At which pressure does the volume per atom of In2Pt (antifluorite) come to 21.381 Å³, within 0.040 Å³? This is determined here by calculations with PBEsol, carried out in VASP. Runs can be performed at 0, 1, 2, 3 and 4 GPa, and at no settings in between.

Starting from 0 GPa, the first result is 21.573 Å³. At this point the result is too high. It is known that pressure lowers the volume per atom. This points the search toward 1 GPa, where the value is 21.385 Å³. This is within the tolerance of the target, so the search ends here.